### Finding the biaxial strain in the (001) plane at which TaNbAl12Mo2 (Pmmm) reaches a target volume per atom

At what biaxial strain in the (001) plane is the volume per atom of TaNbAl12Mo2 (Pmmm) 14.53 Å³, to within 0.07 Å³? We find out with r2SCAN calculations in VASP. Runs are possible only at -3, -1.5, 0, +1.5 and +3 %.

Starting at +1.5 %, the calculation returns 15.61 Å³. The current result is too high. It is known that stretching a crystal usually gives it more volume. This points to 0 %, which gives 15.27 Å³. A linear estimate places the target at about -3.3 %. Since -3 % is the nearest available setting, the next run uses it and gives 14.56 Å³. The result is close enough to the target of 14.53 Å³. The search stops here.